The question is which pressure brings the volume per atom of NaBi (P4/mmm) to 27.14 Å³ within 0.06 Å³. It is answered by runs with r2SCAN in GPAW 26.7.0. Runs are possible only at 0, 0.5, 1 and 1.5 GPa.

The first run, at 0 GPa, gives 28.34 Å³. So far the value is too high. It is known that pressure lowers the volume per atom. This points to 0.5 GPa as the next setting. The result is 27.90 Å³.

The linear estimate from the last two runs is about 1.36 GPa. The next run uses the nearest available setting, 1.5 GPa, and gives 27.14 Å³. This matches the target of 27.14 Å³ within the tolerance. The search stops here.